For AlGaO3 (R3c), the minimum direct gap should reach 4.23 eV, give or take 0.01 eV. The setting varied is the biaxial strain in the (0001) plane, and each run uses LDA in VASP 6.6.1. Runs are available only at the following settings: -1, -0.5, 0, +0.5 and +1 %.

The first run, at 0 %, gives 4.27 eV. Since the result lies above the target and one run says nothing about the trend, a second run is made at -1 %. It yields 4.40 eV.

The last two runs, joined by a straight line, give an estimate of about +0.31 %. The next run therefore goes to +0.5 %, the nearest available setting, giving 4.21 eV. The search ends without a match. Settings 0 % and +0.5 % are neighbours, and the target of 4.23 eV falls between their results, yet both miss the tolerance. The nearer one is +0.5 %, which gives 4.21 eV. Drawing a straight line between the two results puts 4.23 eV at roughly +0.33 %.